So, for MoB (Cmcm): which pressure brings its lattice parameter c to 3.076 Å, to within 0.002 Å? We'll work it out with r2SCAN, using GPAW. Keep in mind that the choices are 0, 2.5, 5 and 10 GPa. We can't do a run at any other setting.

Starting at 0 GPa, we get 3.083 Å. We know that pressure usually shortens the lattice parameters. With the current value too high, the sensible next step is 2.5 GPa, and that gives 3.075 Å. That's within the tolerance of the target, so we can stop here. To hit 3.076 Å exactly, interpolation between the runs suggests about 2.19 GPa.